**Identifying a crystal with a specified minimum direct gap among crystals of space group Cm**

The minimum direct gap of 11 crystals of space group Cm is calculated one candidate after another with PBE in CP2K 2026.2, until one is within 0.07 eV of 0.28 eV.

For all candidates the mean atomic mass is known in advance. The values are:

```
candidate      mean atomic mass (u)
Ga2B3P2N3                     27.58
Al2GaIn3As3P3                 65.49
ScInO3                        41.55
Zn2Al3InO8                    32.47
NbVO5                         31.98
CdHgS2                        94.28
ScAlGaInSe6                   73.03
Ge2SnTe3                     107.80
Al2Ga3InP6                    46.98
TaNb2N3                       68.13
Zn2Cd4Te3Se3                 100.01
```

Earlier results for crystals of space group Cm show that those with a higher mean atomic mass mostly have a smaller minimum direct gap. This was used to guide the choice. TaNb2N3 is calculated first. Its minimum direct gap is 0.66 eV. The value exceeds the target. Next is CdHgS2, whose mean atomic mass is higher, at 94.28 u. The result is 0.24 eV. The result matches the target of 0.28 eV, so this is the crystal sought. The search took two runs.